At which share of Hf replaced by In does the lattice parameter a of HfSe2 (CdI2 type) come to 3.807 Å, within 0.002 Å? We answer this with optB88-vdW calculations in CP2K 2026.2. Runs are available at 0, 5.56, 11.11 and 25 % and at no other setting.

The first run, at 5.56 %, gives 3.769 Å. This is too low, and one run does not show which way to go, so we try 0 % next. It gives 3.758 Å. A straight line through the last two runs reaches the target at about 24.8 %. The nearest available setting, 25 %, gives 3.807 Å. This meets the target: at 25 %, the value is 3.807 Å, after three runs in total.